Matching a minimum direct gap specification within crystals of space group P3m1

Question: which of 10 crystals of space group P3m1 has a minimum direct gap of 0.421 eV, within 0.060 eV? The minimum direct gap is calculated for one candidate at a time with PBE in GPAW.

Earlier calculations give the volume per atom for every candidate, as listed below.

\begin{tabular}{lr}
\hline
candidate & volume per atom (Å³) \\
\hline
Na2CuBr2Cl & 23.423 \\
MgHgSe2 & 28.822 \\
Al5InP6 & 21.765 \\
Cd8SeS7 & 26.323 \\
Ga3As2P & 23.031 \\
Ge2SnTeSe2 & 26.579 \\
Zn5Hg3S8 & 22.524 \\
La5LuO9 & 16.084 \\
AlGa2N3 & 11.684 \\
ZrSi3C4 & 11.921 \\
\hline
\end{tabular}

Guided by earlier results for crystals of space group P3m1, where a larger volume per atom mostly came with a smaller minimum direct gap, the search picks candidates accordingly. First up is Zn5Hg3S8, at 0.530 eV. That is too high, so a crystal with a larger volume per atom is next: Ga3As2P, with a volume per atom of 23.031 Å³. It gives 0.479 eV. The crystal meets the requirement, so no further candidates are checked. Total: two runs.